Let us find, among 13 crystals that contain germanium, one whose density is 3.106 g/cm³ within 0.300 g/cm³. We calculate the candidates one by one with r2SCAN in VASP. To guide the choice, we use the mean atomic mass, which is known for all candidates:

```
candidate	mean atomic mass (u)
K2GeF6 (Fm-3m)	29.4
Si9Ge (R3m)	32.5
Ge5Sn3 (Pm)	89.9
InPd2Ge (C222)	100.1
Si3GeC2 (P3m1)	30.2
Ge2SnO6 (C2/c)	40.0
Zn2GePb2O8 (C2/m)	57.4
TiPtGe2 (Pmc2_1)	97.1
Si4Ge6SnPb (Pm)	72.8
W2Mo2Si7Ge (P4mm)	69.1
SiGe (wurtzite)	50.4
La2SiGeO7 (Cm)	44.6
Y5Ge3 (P6_3/mcm)	82.8
```

For crystals that contain germanium, earlier results show the mean atomic mass and the density mostly rising together, so a higher mean atomic mass suggests a higher density. That guides our choice.

We start with SiGe, which gives 3.909 g/cm³. Too high a result points to a lower mean atomic mass, and Ge2SnO6, at 40.0 u, is calculated next, yielding 4.981 g/cm³. The result for Ge2SnO6 moved away from the target, against the rule of thumb. So the mean atomic mass is not all that counts here. Since the result exceeds the target, the next candidate has a lower mean atomic mass. This is Si3GeC2 (30.2 u), which gives 3.836 g/cm³. That's above the target. Next is K2GeF6, whose mean atomic mass is lower at 29.4 u, and it gives 3.267 g/cm³. So this crystal is the one we were looking for.